Finding the strain along [11-20] under uniaxial stress that gives Al3SbAsP (P3m1) the transverse strain I want

Which strain along [11-20] under uniaxial stress brings the transverse strain of Al3SbAsP (P3m1) to -0.4 %, within 0.1 %, can be answered with PBE calculations in VASP 6.6.1, and that is what was done here. The calculations can only be done at -2, -1, +1 and +2 %, not at values in between.

The search begins at -1 %, which gives 0.2 %. At this point the result is too high. We know that a crystal that is stretched in one direction usually shrinks across it, so the search moves to +1 %, and that run gives -0.2 %. A straight line through the last two runs reaches the target at about +2.0 %. The nearest available setting is +2 %, which gives -0.5 %. This is close enough to -0.4 %: +2 % gives -0.5 %, found in three runs.